Screening of crystals of space group Cmmm by maximum zone-centre phonon frequency without LO shift

The aim is to identify which of 9 crystals of space group Cmmm has a maximum zone-centre phonon frequency without LO shift of 241.17 cm⁻¹ within 20.00 cm⁻¹. Candidates are calculated one after another with MACE-MPA-0 in MACE 0.3.16. Below, each candidate is listed with its mean nearest-neighbour distance from earlier calculations.

\begin{tabular}{lr}
\hline
candidate & mean nearest-neighbour distance (Å) \\
\hline
HfWN & 2.13 \\
MgNiF4 & 2.01 \\
FeCo5Pt6 & 2.67 \\
NaSrTa2O6 & 2.16 \\
SiGe2SnO8 & 1.87 \\
CrCoCl2F2 & 2.19 \\
Zr2SnPb3O9 & 2.21 \\
NbCrO4 & 2.01 \\
Ba2CaSn3O9 & 2.23 \\
\hline
\end{tabular}

Earlier results for crystals of space group Cmmm show that those with a larger mean nearest-neighbour distance mostly have a lower maximum zone-centre phonon frequency without LO shift. This is used to guide the choice of candidates.

The search starts with Zr2SnPb3O9, which gives 757.66 cm⁻¹.

The last result exceeds the target. A candidate with a larger mean nearest-neighbour distance is therefore calculated: FeCo5Pt6 (2.67 Å), which yields 229.28 cm⁻¹.

With this result inside the tolerance, the crystal is identified as the one sought, after two runs.